# Finding the biaxial strain in the (001) plane that gives Si3SnO8 (Pmmm) a chosen minimum direct gap

For Si3SnO8 (Pmmm), which biaxial strain in the (001) plane gives a minimum direct gap of 3.38 eV, to within 0.05 eV? Calculations with PBEsol+D3, run in SIESTA, will tell us. Structural relaxation was done beforehand, with PBEsol. Calculations are possible at -2, -1, 0, +1 and +2 %, but not at any setting in between.

The first run, at +1 %, gives 2.62 eV.

The value is too low. A second run, at -1 %, is needed to see which direction helps, and it gives 3.14 eV.

From a straight line through the two most recent points, the target lies near -1.9 %. At -2 %, the nearest available setting, the result is 3.39 eV.

This is within the tolerance, so the search stops here.